### Transverse strain of Mg6ZnS7 (R-3m) as a function of strain along [0001] under uniaxial stress

This section determines the strain along [0001] under uniaxial stress at which the transverse strain of Mg6ZnS7 (R-3m) reaches 0.47 %, within 0.05 %, using PET-OMat-S+D3(BJ) calculations in UPET 0.3.1. Runs can be carried out at -2, -1, +1 and +2 %, and at no other setting.

A first calculation at -1 % yields 0.25 %.

It is known that a crystal that is stretched in one direction usually shrinks across it. As the result so far is too low, the search moves to -2 %, where the value is 0.49 %. This value lies within the tolerance of the target, so the search stops here.